The mean nearest-neighbour distance of Si3Ge3Sn2 (Cm) is to be brought to 2.454 Å, within 0.002 Å, by choosing the biaxial strain in the (100) plane. Calculations use PET-MAD-S 1.6 in UPET 0.3.1. Only the settings -1.6, -0.8, 0, +0.8 and +1.6 % are available for calculation.

At 0 %, the first run yields 2.441 Å. The last result was too low. The relevant physical fact is that stretching a crystal usually moves its atoms apart. Accordingly, +1.6 % was chosen next. This run gave 2.460 Å. The last two runs, joined by a straight line, point to about +1.09 %. The closest available setting, +0.8 %, gives 2.450 Å. No available setting meets the target of 2.454 Å within the tolerance. The target falls between the results for +0.8 % and +1.6 %, which are adjacent settings. Of these two, +0.8 % comes closest, with 2.450 Å. Linear interpolation places the target at about +1.12 %.